**Finding the biaxial strain in the (010) plane at which TaNbO5 (Pmc2_1) reaches a wanted density**

Using VASP 6.6.1 with PBE, we search for the biaxial strain in the (010) plane at which the density of TaNbO5 (Pmc2_1) equals 4.584 g/cm³, allowing 0.020 g/cm³. Runs can be performed at -1.5, 0, +1.5 and +3 %, but not at any intermediate setting.

We start at 0 %, which gives 4.702 g/cm³. Because stretching a crystal usually lowers its density, a value that is too high points toward +3 %. That run gives 4.450 g/cm³. Fitting a straight line to the last two runs gives about +1.4 %. Running at +1.5 %, the nearest setting, yields 4.594 g/cm³. The result falls within the tolerance, and no further runs are needed.